The transverse speed of sound of crystals that contain aluminium: a targeted search

Which of 9 crystals that contain aluminium has a transverse speed of sound of 3.25 km/s, within 0.09 km/s? The transverse speed of sound was calculated for one candidate at a time with PBEsol in the unnamed code.

The table below gives, for each candidate, the mean nearest-neighbour distance obtained in earlier calculations.

```
candidate            mean nearest-neighbour distance (Å)
BeAl2SiN4 (I-42m)                                  1.796
AlGa2In3P6 (P3m1)                                  2.426
Lu2AlGaO6 (R3)                                     1.993
Ti3AlRu2 (P4/mmm)                                  2.640
Sc2AlIn2N5 (Cm)                                    2.171
Ta2Al3Rh (P6_3/mmc)                                2.606
Al5Co (I4/mcm)                                     2.489
CaZrAl2O6 (P4/mmm)                                 1.966
Al3CuRu2 (Cmmm)                                    2.533
```

For crystals that contain aluminium, earlier results indicate that the transverse speed of sound is mostly lower where the mean nearest-neighbour distance is larger. The choice of candidates follows this tendency. The value obtained for Al5Co, the starting candidate, is 3.84 km/s. As the result exceeds the target, the search moves to a larger mean nearest-neighbour distance. The next candidate, Ta2Al3Rh (2.606 Å), yields 3.31 km/s. This crystal meets the target within the tolerance and is the one sought.